Search over biaxial strain in its plane for a chosen electron affinity of PbSeO3 (single layer)

For PbSeO3 (single layer), the biaxial strain in its plane giving an electron affinity of 2.42 eV, to within 0.02 eV, was sought through a series of calculations with WC in GPAW 26.7.0. The geometries used here came from an earlier relaxation with PBEsol. The runs were restricted to the following settings: -1.5, 0, +1.5 and +3 %.

The search began at 0 %, where the calculation gave 2.27 eV.

The result was too low, and by itself it could not show the direction to take. A run at +3 % followed and gave 2.46 eV.

The target lay between the results at 0 % and +3 %, so +1.5 %, between the two, was tried next. It gave 2.36 eV.

The search ended without a matching setting. Between +1.5 % and +3 %, which were adjacent, the results bracketed 2.42 eV without either lying within the tolerance. The nearest value, 2.46 eV, belonged to +3 %. A straight line through both results crossed 2.42 eV near +2.4 %.